Using VASP 6.6.1 at the PBE+D3(BJ) level, we search for the strain along [1-100] under uniaxial stress at which the volume per atom of Pd3P2S8 (P-3m1) equals 22.27 Å³ within 0.03 Å³. The available runs are restricted to settings of -3, -1.5, 0, +1.5 and +3 %.

At -3 %, the first result is 22.04 Å³. The current value is too low. As stretching a crystal usually gives it more volume, the appropriate next setting is -1.5 %, for which the calculation returned 22.15 Å³. From a linear estimate through the last two points, the target is expected near +0.1 %. We therefore run at 0 %, the closest available setting, and obtain 22.29 Å³. The result agrees with the target of 22.27 Å³ within the tolerance, which concludes the search.